For Al3Cu3Ag2 (C2/m), the pressure is varied until the volume per atom is 14.03 Å³ within 0.03 Å³. All runs use r2SCAN in VASP 6.6.1. Runs are possible only at the following settings: 0, 2, 4 and 6 GPa.

The first run, at 0 GPa, gives 14.24 Å³. So far the result is too high, and because pressure lowers the volume per atom, the search moves to 2 GPa: 14.02 Å³.

This meets the target within the tolerance. The search ends after two runs. Interpolation between the runs puts exactly 14.03 Å³ at about 1.91 GPa.